Among 14 crystals of four elements, one with a formation energy of -1.679 eV/atom within 0.070 eV/atom is the goal. We compute the formation energy candidate by candidate with PBE in GPAW 26.7.0.

The table below collects the mean nearest-neighbour distance of every candidate, taken from earlier calculations.

```
candidate    structure  mean nearest-neighbour distance (Å)
Sr2InSbN4         C2/m                                2.336
Zn2Hg2Te3Se         Pm                                2.663
Al2Ga2InSb5       Imm2                                2.703
HfTiCN            P3m1                                2.211
CaCdSn2O6           R3                                2.116
HfTaNb2C4        P-6m2                                2.160
Ba2ZrHfO6        Fm-3m                                2.283
Cu3Au4PdSn4       C2/m                                2.734
ZrHfTi2N4         P2/m                                2.189
YPb2BiO6         Fm-3m                                2.288
NiPt2IrSi4          Pm                                2.398
Ba2ZnSeO6        Fm-3m                                2.099
Nb2WCN2           Immm                                2.172
ZrTaVSi6            P2                                2.560
```

Among crystals of four elements, a larger mean nearest-neighbour distance mostly goes with a higher formation energy, as earlier results show. The search uses this to pick candidates.

The first candidate is HfTiCN, and its formation energy is -1.110 eV/atom.

That is too high, so the next candidate has a smaller mean nearest-neighbour distance: Ba2ZnSeO6, at 2.099 Å. It gives -1.673 eV/atom.

The result for Ba2ZnSeO6, -1.673 eV/atom, meets the target, so the search stops after two runs.